We want to find the biaxial strain in the (001) plane at which ThPd (Pnma) attains a mean nearest-neighbour distance of 2.975 Å, to within 0.001 Å. This is done with a series of calculations using r2SCAN in the unnamed code. The settings available for the runs are limited to 0, +0.5, +1 and +1.5 %.

The first run, at +1.5 %, gives 2.966 Å. The first run already used a setting at one end of the available range, and its value came out too low. Only settings on one side of it are therefore left to try, so the search moves on to +0.5 %, which gives 2.983 Å.

From the last two points, a straight line hits the target at about +0.97 %. Running at +1 %, as close as the settings allow, yields 2.975 Å. The run at +1 % gives 2.975 Å, which meets the target of 2.975 Å. In total, three runs were needed.

The following table brings together all of these runs and keeps them in the order in which they were made.

```
strain (%)  mean nearest-neighbour distance (Å)
1.5                                       2.966
0.5                                       2.983
1                                         2.975
```